Progress on finding a wanted shear modulus among crystals of space group R3

We search 13 crystals of space group R3 for one with a shear modulus of 92.19 GPa, within 0.80 GPa, and calculate the shear modulus with rVV10 in the unnamed code for one candidate at a time. The table shows the volume per atom of every candidate, taken from earlier calculations.

```
candidate	volume per atom (Å³)
Cr2SiGeTe6	28.714
Pt3TeSe5	22.602
Zr3Te5Se	30.629
Co3IrSi4	11.783
Cd2AsPSe6	26.047
GaAsP2Se6	26.175
Hf3Te5Se	30.635
Cr2SiGeSe6	22.896
GaAsP2Te6	31.197
Sn3Te5Se	31.743
TiGaCl6	23.890
Mg2AsPSe6	25.025
Cr2SiGeS6	19.590
```

Earlier results for crystals of space group R3 show that those with a larger volume per atom mostly have a lower shear modulus, and this guides the choice. First we calculate Pt3TeSe5 and obtain 29.68 GPa. We are below the target and move to a smaller volume per atom: Co3IrSi4, at 11.783 Å³, yields 91.71 GPa. This crystal meets the criterion, and the search closes.